The elastic constant C33 of 11 crystals that contain fluorine is calculated one candidate at a time, with PBEsol in SIESTA 5.4.2, until one reaches 114 GPa within 9 GPa.

The formation energy of each candidate, known from earlier calculations, is listed below.

```
candidate,formation energy (eV/atom)
ScH2F (P4/mmm),-1.52
La2Br3F3 (P-6),-3.23
MgZnNF (P-6m2),-1.53
K2MgF4 (I4/mmm),-3.39
YHF2 (P4/mmm),-2.91
CdSnF4 (R-3m),-2.32
SrNiF6 (R-3m),-2.67
CuGePF (P4/mmm),-0.60
K2PdF4 (P4/mmm),-2.30
BaSrF4 (R-3m),-4.12
TaSF2 (P4/mmm),-2.10
```

Within crystals that contain fluorine, earlier results show formation energy and elastic constant C33 mostly rising together, a higher formation energy with a higher elastic constant C33. This guides the search.

For CuGePF, the first candidate, the elastic constant C33 is 322 GPa. This is too high, so the next candidate has a lower formation energy: CdSnF4, with −2.32 eV/atom. It gives 136 GPa. Drawing a straight line through the two most recent results points to a formation energy of roughly −2.52 eV/atom. Among the candidates left, SrNiF6 lies closest, at −2.67 eV/atom, and its calculation returned 185 GPa. The result for SrNiF6 moved away from the target, against the rule of thumb, so formation energy is not all that counts. As the result exceeds the target, the next candidate should have a lower formation energy. K2MgF4, with −3.39 eV/atom, gives 104 GPa. The last two results, joined by a straight line, suggest a formation energy of about −3.30 eV/atom. The nearest candidate still available is La2Br3F3 at −3.23 eV/atom. It gives 106 GPa. This meets the target within the tolerance, so the search ends here with this crystal.